# The maximum gap near the Fermi level of point defects in crystals that contain strontium: looking for a match

Using r2SCAN in GPAW, we calculate the maximum gap near the Fermi level of 8 point defects in crystals that contain strontium, one at a time, until we find one at 5.8 eV within 0.1 eV.

For each candidate, the change in volume per atom is already known from earlier calculations. The values are collected in the following table.

```
candidate,crystal structure,defect,change in volume (%)
BaSrZr2O6,Imm2,8.33% F,1.0
SrCl2,fluorite,"Br-doped, cell of 24 atoms",1.2
SrZn2P2,P-3m1,"Au-doped, cell of 30 atoms",0.6
SrSiO3,cubic perovskite,"Na-doped, cell of 40 atoms",-1.1
SrBrF,P4/nmm,"Te-doped, cell of 24 atoms",3.8
SrGaSiH,P3m1,"Ge-doped, cell of 36 atoms",-0.1
SrLiSb,Pnma,"Te-doped, cell of 24 atoms",-0.1
SrCu2O2,I4_1/amd,25% N,1.2
```

Among point defects in crystals that contain strontium, a larger change in volume per atom usually goes with a larger maximum gap near the Fermi level, according to earlier results. This helps us decide which candidate to try next.

First up is BaSrZr2O6 with 8.33% F. Its maximum gap near the Fermi level is 4.1 eV.

The value lies below the target, so we turn to Br-doped SrCl2, whose change in volume per atom of 1.2 % is larger. It comes out at 5.8 eV.

So this crystal is the one we were searching for, and we can stop here.